There are 14 crystals of space group Imm2. We need one with a Grüneisen parameter of 0.55 within 0.02. Each candidate is run separately with PBEsol in VASP.

Earlier calculations give the Debye temperature of each candidate:

```
candidate  elastic Debye temperature (K)
Ga2InSb3                          229.44
Sc3AlN4                           648.09
Ga3AsP2                           395.19
In3AsP2                           273.40
Ga2InAs3                          293.33
Mg4H3F5                           617.54
B3P2N                            1198.17
Ga2InP3                           376.69
Al2InAs3                          319.44
Al3Sb2P                           331.06
AlIn2Sb3                          218.62
In3Sb2P                           218.85
B3Sb2As                           520.66
AlGaInP3                          392.11
```

For crystals of space group Imm2, earlier results show a trend: those with a higher Debye temperature mostly have a larger Grüneisen parameter. The search uses this. Start: Ga2InP3, with a Grüneisen parameter of 0.68. Too high. We choose Ga2InSb3, with a lower Debye temperature of 229.44 K. It gives 0.68. Above target. Next candidate: AlIn2Sb3, whose Debye temperature is lower at 218.62 K. Result: 0.53. This is the crystal that was looked for. The search ends after three runs.